Let's find a crystal among 12 crystals of space group R-3m whose volume per atom is 13.63 Å³, within 0.80 Å³. We run VASP 6.6.1 with PBE on one candidate at a time.

The mean atomic mass is known for each crystal on the list:

```
candidate	mean atomic mass (u)
GePb	140
Fe5Ni3Pt2	85
HoCr12B6	45
LaSm	145
Ga6As	70
NaPd2O3	47
Hf3PtS8	82
Al3GaH12	10
AgAsS2	62
InTl	160
Co3AuP6	56
MgCoO2	29
```

Earlier results give a useful rule for crystals of space group R-3m: where the mean atomic mass is higher, the volume per atom is mostly larger as well. We let this guide the choice.

Our first choice is HoCr12B6, and we get 10.75 Å³.

With the value below the target, Co3AuP6 is tried next for its higher mean atomic mass of 56 u. The result is 13.98 Å³.

This result is close enough to 13.63 Å³, which makes it the crystal we were after.